# Si (diamond): setting the band gap by biaxial strain in the (111) plane

Goal: find the biaxial strain in the (111) plane at which Si (diamond) has a band gap of 0.408 eV within 0.020 eV, using PBE calculations in VASP. Sampling is restricted to 0, +1.5, +3 and +4.5 %, with nothing in between.

A first calculation at +1.5 % returns 0.528 eV. With the value above target and no direction yet known, a run at +3 % follows and yields 0.441 eV.

Since the last step fell short, the next run goes further, to +4.5 %, and gives 0.358 eV. Between +3 % and +4.5 % lies the target, 0.408 eV, but neither of these neighbouring settings comes within the tolerance. +3 % gives the closest result, 0.441 eV. Interpolating linearly between the two results gives an estimate of about +3.6 %.